Calculations with PBE in GPAW were used to determine the strain along [0001] under uniaxial stress at which the band gap of InAlN2 (P3m1) reaches 0.887 eV, within 0.008 eV. The geometries were taken from an earlier relaxation with PBEsol. No settings other than -1, -0.5, 0, +0.5 and +1 % were considered in the calculations.

First, a run at 0 % is performed, giving 0.979 eV. This is too high, and the direction cannot be told from one run, so a second run is made at −0.5 %, giving 1.020 eV. A straight line through the last two runs reaches the target at about +1.12 %. The nearest available setting is +1 %, which gives 0.892 eV. This value lies within the tolerance, so the search was concluded after three runs.